Density of Ga2O3 (R-3c) as a function of pressure

The target is a density of 6.06 g/cm³ for Ga2O3 (R-3c), with a tolerance of 0.01 g/cm³. The setting varied is pressure, and each point is calculated with revPBE in GPAW. Calculations are available only at 0, 1.5, 3 and 6 GPa.

The search begins at 0 GPa, with a result of 5.97 g/cm³. Because pressure raises the density, a value that is too low points to 1.5 GPa as the next setting. That run gives 6.02 g/cm³. A linear estimate from the last two points gives about 2.7 GPa. The closest setting available, 3 GPa, gives 6.06 g/cm³. That matches the target of 6.06 g/cm³ within the tolerance, and the search stops here.